This section describes a search among 15 crystals that contain indium for a density of states near the Fermi level of 0.60 states/eV per atom, within a tolerance of 0.05 states/eV per atom. Each candidate was calculated in turn with vdW-DF-cx as implemented in SIESTA 5.4.2.

The following table lists the mean nearest-neighbour distance of each candidate, taken from earlier calculations.

```
candidate,structure,mean nearest-neighbour distance (Å)
HfIn,CsCl type,3.0286
LiIn2Rh,Heusler,2.8097
AgInTe2,R3m,2.7612
ZrIn,CsCl type,3.0505
GaInBi2,R-3m,3.0174
Ga2InBi2Sb,P3m1,2.7549
In2BiSb,P4mm,3.0782
GaInSbN,Cm,2.2207
GaIn4Sb4As,R3m,2.7424
LaIn3,Cu3Au type,3.3465
InCuAgPt,Pmmm,2.7804
InCo2Sb,P-6m2,2.5100
In3SbTe6,R3m,2.9893
Ga2In2BiAs3,P3m1,2.6152
InPt5Pb,P4/mmm,2.8121
```

For crystals that contain indium, earlier results indicate that the density of states near the Fermi level is mostly higher where the mean nearest-neighbour distance is larger. The choice of candidates follows this trend. A first calculation for GaIn4Sb4As gives 0.03 states/eV per atom. The result falls short of the target, which points to a crystal with a larger mean nearest-neighbour distance. For ZrIn, with 3.0505 Å, the value is 1.28 states/eV per atom. The linear estimate based on the last two results is a mean nearest-neighbour distance of about 2.8829 Å. We therefore calculated InPt5Pb, whose mean nearest-neighbour distance of 2.8121 Å is the closest among those left, and obtained 0.44 states/eV per atom. Since the result is too low, we moved to a larger mean nearest-neighbour distance and calculated In3SbTe6 (2.9893 Å), obtaining 0.30 states/eV per atom. For In3SbTe6, the value moved away from the target instead of toward it. Clearly the mean nearest-neighbour distance is not the only factor, but the search goes on. Since the result is too low, we moved to a larger mean nearest-neighbour distance and calculated HfIn (3.0286 Å), obtaining 1.23 states/eV per atom. This is too high, so the next candidate should have a smaller mean nearest-neighbour distance. We chose GaInBi2, with a mean nearest-neighbour distance of 3.0174 Å, which gives 0.61 states/eV per atom. That matches the target of 0.60 states/eV per atom, so this is the crystal sought, found after six runs.